For MgZn2HgS4 (P3m1), the thickness of a film with (11-20) faces giving a mean nearest-neighbour distance of 2.359 Å within 0.001 Å is located with PET-OMat-S calculations in UPET. The accessible settings are limited to 3.9, 5.9, 7.8 and 9.8 Å.

The first run, at 3.9 Å, gives 2.328 Å.

The first run, at the limit of the available settings, gave too low a value. Only the settings on one side are left, and 7.8 Å is tried next: 2.359 Å. This is within tolerance of the target, and the search ends.